Which pressure gives TeBr2 (rutile) the wanted band gap

Problem: at which pressure does the band gap of TeBr2 (rutile) reach 0.97 eV, within 0.01 eV? I answer this with r2SCAN+D3(BJ) calculations in VASP. For the calculations, I am limited to 0, 1, 2 and 4 GPa.

I start at 0 GPa, which gives 1.00 eV. Starting from the extreme setting gave a value that is too high, so I move inward to 1 GPa. The result is 0.97 eV. I am now within the tolerance of the target and stop after two runs.